## Si2GeO6 (C222): finding the right biaxial strain in the (001) plane for a target volume per atom

Take Si2GeO6 (C222). Which biaxial strain in the (001) plane gives it a volume per atom of 14.833 Å³, to within 0.010 Å³? We'll find out by running PET-OMat-S in UPET. We can't pick any setting we like. We can run at -1, -0.5, 0, +0.5 and +1 %, and only there.

The first run is at 0 %, and it gives 14.890 Å³. Right now we are too high. Here is the physics: stretching a crystal usually gives it more volume. That points to -1 %. The result is 14.771 Å³.

Put a straight line through those two points. The target sits at roughly -0.48 %. We run -0.5 %, the nearest setting, and get 14.832 Å³. That does it. The value at -0.5 % is 14.832 Å³, within range of 14.833 Å³.

Here is the full list of runs, in the order they were done.

```
strain (%)  volume per atom (Å³)
0                         14.890
-1                        14.771
-0.5                      14.832
```